**Bromine-doped crystals: search for a given substitution energy**

To find which of 13 bromine-doped crystals reaches a substitution energy of 1.05 eV within 0.20 eV, we ran r2SCAN+rVV10 calculations in the unnamed code, one candidate at a time. The table below lists the change in volume per atom of each candidate, taken from earlier calculations.

| candidate | crystal structure | defect | change in volume (%) |
|---|---|---|---|
| Bi3Se4 | R-3m | Br-doped, cell of 28 atoms | 0.937 |
| Ga2In2TeSe3 | Cm | Br-doped, +1% biaxial strain in the (100) plane, cell of 32 atoms | 0.195 |
| GeNi2O4 | spinel | Br-doped, cell of 28 atoms | 5.566 |
| Pt2Sn3S10 | C2/m | Br-doped, cell of 45 atoms | 0.871 |
| WMoTe2S2 | P-6m2 | Br-doped, −1.6% biaxial strain in the (0001) plane, cell of 24 atoms | 1.017 |
| TaW3Te4Se4 | P3m1 | Br-doped, cell of 36 atoms | -0.810 |
| Mo4Te4Se3S | P3m1 | Br-doped, cell of 36 atoms | -0.699 |
| SnO | P4/nmm | Br-doped, cell of 32 atoms | 9.012 |
| WMoS4 | P-3m1 | Br-doped, cell of 48 atoms | 0.438 |
| W2SeS3 | P-3m1 | Br-doped, cell of 36 atoms | 0.057 |
| LiNbO2 | P6_3/mmc | Br-doped, cell of 32 atoms | 26.560 |
| GeS2 | P4_2/nmc | Br-doped, cell of 24 atoms | 3.139 |
| SiS2 | CdI2 type | Br-doped, cell of 54 atoms | 1.148 |

For bromine-doped crystals, earlier results indicated that the substitution energy is mostly higher where the change in volume per atom is larger. The choice was guided by this.

For Br-doped Ga2In2TeSe3, the first candidate, the result was 0.80 eV. Since the result was too low, we chose Br-doped SiS2, with a larger change in volume per atom (1.148 %). Its result was 0.67 eV. The result for Br-doped SiS2 moved away from the target, against the rule of thumb, so the change in volume per atom was not all that counted. The search went on. Since the result was too low, we chose Br-doped GeS2, with a larger change in volume per atom (3.139 %). Its result was 1.07 eV. The result was within the tolerance, and the search ended with this crystal.